Finding a crystal with a target Debye temperature among crystals of space group R3m

Candidate by candidate, PET-OMat-S calculations in UPET test 10 crystals of space group R3m for a Debye temperature within 10 K of 438 K. The mean atomic mass of every candidate is already known, as the table below lists.

```
candidate    mean atomic mass (u)
YSc2Ga2N5                   38.83
Zn2CuAuGe2                  89.42
InHgPSe                    106.34
Zr2W2C3                     83.74
CdSiTeC                     70.03
Al2Co2Cu                    47.08
GaIn2B2P5                   47.59
HfMoSiC                     78.63
Al6InSb7                    80.65
Cd3Hg2Se3S2                103.94
```

The search draws on a trend in earlier results for crystals of space group R3m. Those with a higher mean atomic mass mostly show a lower Debye temperature. The search starts with Zn2CuAuGe2. Its Debye temperature is 179 K. Since the value lies below the target, we choose YSc2Ga2N5 for its lower mean atomic mass, 38.83 u. Its result is 493 K. Drawing a straight line through the latest two points, we expect the target at a mean atomic mass of about 47.69 u. GaIn2B2P5, with 47.59 u, is the nearest choice and returns 385 K. A straight line through the last two results puts the target at a mean atomic mass of about 43.29 u. Of the remaining candidates, Al2Co2Cu comes nearest with 47.08 u, and it gives 431 K. That matches the target of 438 K, and the search ends after four runs.